Finding the biaxial strain in the (0001) plane that gives MgZnSn2O6 (R3) the minimum direct gap we want

For MgZnSn2O6 (R3), we look for the biaxial strain in the (0001) plane that brings the minimum direct gap to 1.57 eV, within 0.02 eV. Each run uses PBE+D3 in CP2K. The runs are limited to -2, -1, 0, +1 and +2 %, and nothing in between.

Running first at -2 %, we get 1.94 eV.

Starting at an end of the range, we get a value that is too high. That leaves one direction to search in. 0 % comes next and gives 1.78 eV.

The linear estimate from the last two runs puts the target at about +2.6 %. So we go to +2 %, the nearest setting we have, which gives 1.56 eV.

That is within the tolerance, so we stop here after three runs.